Matching a wanted substitution energy within a set of point defects in crystals that contain zinc

We search 10 point defects in crystals that contain zinc for a substitution energy of 0.4 eV, within 0.1 eV, running MACE-MPA-0 in MACE 0.3.16 for one candidate at a time. From earlier calculations, the change in volume per atom of each candidate is already known:

```
candidate,crystal structure,defect,change in volume (%)
MgZnO2,P3m1,"Ga-doped, cell of 32 atoms",0.7
Mg5Zn3O8,C2/m,"Al-doped, cell of 32 atoms",0.3
MgZnSe2,I-42d,"In-doped, cell of 32 atoms",0.1
Mg3Zn2CdO6,P3m1,"Bi-doped, cell of 36 atoms",4.5
Mg2Zn3O5,R3m,"Ag-doped, cell of 30 atoms",2.0
ZnSnO3,C2/m,"Bi-doped, cell of 30 atoms",1.5
CaZn2P2,P-3m1,"Ge-doped, cell of 30 atoms",1.3
Mg2ZnCd2S5,Imm2,"Te-doped, cell of 30 atoms",2.7
MgZn3TeS3,P3m1,"P-doped, cell of 32 atoms",-2.5
Zn2CdSeS2,P3m1,"Au-doped, cell of 24 atoms",1.4
```

Earlier results for point defects in crystals that contain zinc show that those with a larger change in volume per atom mostly have a higher substitution energy. We use this to guide the choice.

First up is Bi-doped ZnSnO3, which gives 2.1 eV.

The last value is too high. A smaller change in volume per atom points to In-doped MgZnSe2, at 0.1 %, which gives 1.7 eV.

That result is too high, so a crystal with a smaller change in volume per atom comes next: P-doped MgZn3TeS3, whose change in volume per atom is -2.5 %. It gives 0.4 eV.

This is the crystal we were looking for, so the search ends here.